I wanted to find the biaxial strain in the (11-20) plane at which NaNbS2 (P6_3/mmc) has a band gap of 0.617 eV (tolerance 0.007 eV), so I ran GPAW 26.7.0 with PBEsol at several settings. I can't choose the setting freely. The runs can be done at -3, -1.5, 0, +1.5 and +3 % and at no other values.

The first calculation was at 0 %. It came out at 0.579 eV. The value was below the target. Since a single run doesn't show the direction, I made a second one at -1.5 %, which gave 0.603 eV.

A linear estimate from the two latest runs gives about -2.4 %. The nearest available setting is -3 %, and there the result was 0.620 eV. That falls within the tolerance, so I did not need further runs. It took three runs in all.